Biaxial strain in the (100) plane as a control parameter for the minimum direct gap of ZnCd2Te2Se (Imm2)

For ZnCd2Te2Se (Imm2), the biaxial strain in the (100) plane required to bring the minimum direct gap to 1.057 eV, within 0.020 eV, was established by a series of HSE06@PBE calculations with GPAW 26.7.0. The crystal structures had been relaxed beforehand with r2SCAN. The available settings are restricted to 0, +1, +2 and +3 %.

A value of 1.292 eV resulted from the initial run at 0 %. The first run sat at the edge of the available settings and exceeded the target. The search therefore moved inward to +2 %, where the result was 1.052 eV. This is within the tolerance, and the search was therefore ended. Exactly 1.057 eV would be reached at approximately +1.96 %, as estimated by interpolation between the runs.